**A crystal with the wanted shear modulus, picked from crystals that contain silicon**

Task: among 15 crystals that contain silicon, find one with a shear modulus of 55 GPa to within 3 GPa. Candidates are calculated one after another with PBE in CP2K 2026.2.

Each candidate's volume per atom is known from previous calculations and listed below.

| candidate | structure | volume per atom (Å³) |
|---|---|---|
| Si2Ge | I-4m2 | 21.495 |
| FeCo2Si | Heusler | 11.168 |
| SiGe3 | P-4m2 | 22.998 |
| Si3GeSn2 | Imm2 | 25.912 |
| SiGe5N8 | F-43m | 10.075 |
| CoNiSi4 | P4/mmm | 13.001 |
| SiSn2Pb | P3m1 | 33.725 |
| SiSn | P-3m1 | 27.875 |
| SrSi2 | I4_1/amd | 22.896 |
| HgSiPN | P3m1 | 17.780 |
| SiGe | Cm | 22.053 |
| ZnHgSiS4 | I-4 | 23.325 |
| SiGe7 | P-43m | 23.525 |
| LuCo2SiGe | I4mm | 14.783 |
| SiGe | R-3m | 22.055 |

Among crystals that contain silicon, a larger volume per atom mostly goes with a lower shear modulus in earlier results. We use that to guide the choice.

First candidate: Si2Ge, with a shear modulus of 59 GPa. The last result is above the target, so the search moves to a larger volume per atom. SiGe (Cm), with 22.053 Å³, gives 56 GPa. That matches 55 GPa within the tolerance, so this is our crystal.